Among 11 crystals that contain phosphorus, which one reaches a band gap of 0.842 eV within 0.080 eV? The band gap is calculated for a single candidate at a time, using HSE06@PBE in GPAW. All structures used here had first been relaxed with PBE. Each candidate comes with a known mean atomic mass, as listed below.

```
candidate            mean atomic mass (u)
Ga8AsP7 (F-43m)                        53
Al5BP6 (Cm)                            28
Al2PCl (Pmn2_1)                        30
CsRbP2H4O8 (Pm)                        26
Ga4AsP3 (Cm)                           56
AlGaIn2As3P (Pmm2)                     73
TaSbP4O10 (Pc)                         37
K3NbAg6P2S12 (I222)                    54
Al3GaIn2P6 (P31m)                      47
Al6As5P (P3m1)                         47
Ga7Sb3P4 (Cm)                          70
```

Earlier results for crystals that contain phosphorus show that those with a higher mean atomic mass mostly have a smaller band gap, and we use this to guide the choice. For the first candidate, Al2PCl, the calculation gives 1.192 eV. The result is above the target, so we pick a crystal with a higher mean atomic mass. TaSbP4O10, at 37 u, gives 2.856 eV. TaSbP4O10 takes us further from the target, which the rule of thumb does not predict. The mean atomic mass alone does not decide the outcome, so the search goes on. To bring the result down, we choose K3NbAg6P2S12, whose mean atomic mass is higher at 54 u. The calculation gives 2.245 eV. To bring the result down, we choose Ga7Sb3P4, whose mean atomic mass is higher at 70 u. The calculation gives 0.830 eV. This is the crystal we were looking for, and the search ends here.